The goal is the share of Ge replaced by As that brings the lattice parameter c of Si2Ge3Pb (Imm2) to 5.8553 Å, with a tolerance of 0.0080 Å. The runs use PBEsol in the unnamed code. For this question, the workflow performs runs at 0, 3.7, 6.67 and 16.67 % and at no intermediate setting.

The first run, at 16.67 %, gives 5.8801 Å.

An extreme setting gives the first value, and that value is too high. The search therefore continues on the one remaining side with 3.7 %, which returns 5.8268 Å.

From a linear estimate on the last two points, the target lies at about 10.6 %. The run at the nearest setting, 6.67 %, gives 5.8376 Å.

Between 6.67 % and 16.67 % there is no further setting, and the target of 5.8553 Å sits between their results. Neither is within the tolerance. The search reports 6.67 % as the closest, at 5.8376 Å, and estimates by a straight line that the target lies near 10.8 %.